The workflow varies the biaxial strain in the (001) plane for MnSO4 (Cmcm). It stops when the calculated band gap is within 0.008 eV of 3.754 eV. All runs use PBEsol+U in SIESTA. Before these calculations, the structures had been relaxed with r2SCAN. The available settings are limited to -3.6, -2.4, -1.2 and 0 %.

Run one uses 0 %. It yields 3.702 eV. An extreme setting was used first. Its result is too low. This leaves the settings on one side only. The workflow selects -1.2 % from them and obtains 3.757 eV. The result is close enough to the target. The search finishes after two runs.